We look for the biaxial strain in the (0001) plane at which the birefringence of AlAgS2 (P6_3/mmc) reaches 0.229, within 0.001, and answer this with r2SCAN calculations in the unnamed code. We restrict the search to 0, +1, +2 and +3 %, since the setup allows runs at these settings only.

The first run, at 0 %, gives 0.248. At the outermost setting the first run gives a value that is too high. The remaining candidates all lie on one side, and the next run, with +2 %, gives 0.236. A linear estimate from the last two runs puts the target near +3.2 %. We run the nearest available setting, +3 %, and get 0.229. This lies within the tolerance, and the search closes after three runs.